Which biaxial strain in the (001) plane gives ScTaPb2O6 (Pmm2) the density we want?

The task is to find the biaxial strain in the (001) plane at which ScTaPb2O6 (Pmm2) has a density of 8.94 g/cm³, within 0.01 g/cm³. I use PBEsol in CP2K for the calculations. Runs are available at -1, -0.5, 0, +0.5 and +1 % and at no other setting.

Starting at 0 %, I obtain 9.02 g/cm³. With the value too high, I look at what we know: stretching a crystal usually lowers its density. This points me to +0.5 %, and that run gives 8.98 g/cm³. According to a linear estimate from the last two runs, about +1.00 % should hit the target. The nearest available choice is +1 %. It yields 8.94 g/cm³. That is within the tolerance, which ends the search.

Here are all of these runs in one table, in the order I carried them out.

```
strain (%),density (g/cm³)
0,9.02
0.5,8.98
1,8.94
```